The goal is to find, among 11 crystals of space group Cmm2, one with a formation energy of -2.1662 eV/atom to within 0.1000 eV/atom. We compute the formation energy candidate by candidate, using PBEsol in Quantum ESPRESSO 7.5.

Here is the mean nearest-neighbour distance for every candidate, taken from earlier calculations:

| candidate | mean nearest-neighbour distance (Å) |
|---|---|
| Si2GeSnO8 | 1.8173 |
| TaW2Mo | 2.7150 |
| Ti2TaVS8 | 2.3331 |
| Ti2TaVO8 | 1.9496 |
| Ti2TaVSe8 | 2.4596 |
| Ba2CaTi3O9 | 2.0426 |
| VCu3Se2S2 | 2.2578 |
| IrW2MoO8 | 1.9608 |
| Al7CoCu4 | 2.4060 |
| TiTaMo2 | 2.6818 |
| TiIrW2O8 | 1.9443 |

Earlier results for crystals of space group Cmm2 show that those with a larger mean nearest-neighbour distance mostly have a higher formation energy, so we use that to choose.

The search opens with TiTaMo2, with a formation energy of -0.0413 eV/atom. That is too high, so a crystal with a smaller mean nearest-neighbour distance comes next: IrW2MoO8, with a mean nearest-neighbour distance of 1.9608 Å. It gives -1.6885 eV/atom. The value is too high. A crystal with a smaller mean nearest-neighbour distance is taken next, Si2GeSnO8 (1.8173 Å), and gives -2.1966 eV/atom. So this is the crystal we were looking for.